Adjusting share of P replaced by As to reach a target volume per atom for GaP (zinc blende)

The question is which share of P replaced by As brings the volume per atom of GaP (zinc blende) to 22.6 Å³, within 0.1 Å³. It is answered by PBE calculations carried out with GPAW. Runs are available at 0, 25, 50, 75 and 100 % and at no intermediate or further settings.

At 25 %, the first calculation gives 21.9 Å³.
This is too low. Since one run does not show which direction to go, a second run is made at 0 %. It gives 21.3 Å³.
A straight line through the last two runs reaches the target at about 54 %. The nearest available setting is 50 %, which gives 22.6 Å³.
The result is within the tolerance, which ends the search. In total, three runs were needed.